**The strain along a shortest lattice vector under uniaxial stress at which HfSeS (single layer) reaches the ionisation energy I was after**

My question here is simple: what strain along a shortest lattice vector under uniaxial stress brings the ionisation energy of HfSeS (single layer) to 6.28 eV, give or take 0.01 eV? To find out, I ran HSE06 calculations in VASP 6.6.1. Before these calculations, I had relaxed the crystal structures with LDA. I could only run the calculations at -1.6, -0.8, 0, +0.8 and +1.6 %, so the answer has to come from those settings.

I began with 0 %, which gives 6.21 eV. The value is below the target. With only one point I cannot yet tell the direction, so my second run is at −0.8 %, giving 6.14 eV. Fitting a straight line to the last two runs points to about +0.80 %. The nearest setting, +0.8 %, gives 6.28 eV. Since this is within the tolerance, there was no need for another run.

Here is the full record of those runs, in the order they were made.

| strain (%) | ionisation energy (eV) |
|---|---|
| 0 | 6.21 |
| −0.8 | 6.14 |
| 0.8 | 6.28 |